The question was at which strain along [100] under uniaxial stress the mean nearest-neighbour distance of ZrNbSnPbO6 (Imm2) reaches 2.1201 Å, to within 0.0007 Å. I've tried to answer it with SevenNet-l3i5 calculations in SevenNet. The calculations can only be run at -1.5, 0, +1.5 and +3 %.

At 0 %, the starting point, the result was 2.1156 Å. So far the value had come out too low. As stretching a crystal usually moves its atoms apart, the sensible next step was +1.5 %, and that run gave 2.1200 Å. That falls within the tolerance, so no further runs were needed.